**Adjustment of biaxial strain in the (10-10) plane to reach a specified minimum optical phonon frequency for Ag (hcp)**

For Ag (hcp), the biaxial strain in the (10-10) plane yielding a minimum optical phonon frequency of 59.1 cm⁻¹ to within 0.8 cm⁻¹ is sought. PBEsol calculations with GPAW are used for this purpose. Runs could be performed at -1.2, 0, +1.2 and +2.4 % only.

At 0 %, a value of 72.6 cm⁻¹ is obtained. Being too high, this value is followed by a second run at +2.4 %, which is needed to determine the direction of change and gives 59.2 cm⁻¹. With this value, the target of 59.1 cm⁻¹ is reached within the tolerance after two runs, and the search was stopped.